Finding the pressure that gives Co2Ir (I4/mmm) a target lattice parameter c

The question is at which pressure the lattice parameter c of Co2Ir (I4/mmm) reaches 10.37 Å, within 0.01 Å. I answered it with CHGNet 0.3.0 calculations in the chgnet package. For this one, runs can be done at 0, 2.5, 5 and 10 GPa and nowhere in between.

A first calculation at 2.5 GPa comes out at 10.30 Å.

At this point the result is too low. The physics helps here: pressure usually shortens the lattice parameters. So 0 GPa is the sensible next step, and it returns 10.37 Å. That meets the target within the tolerance, and the search ends here.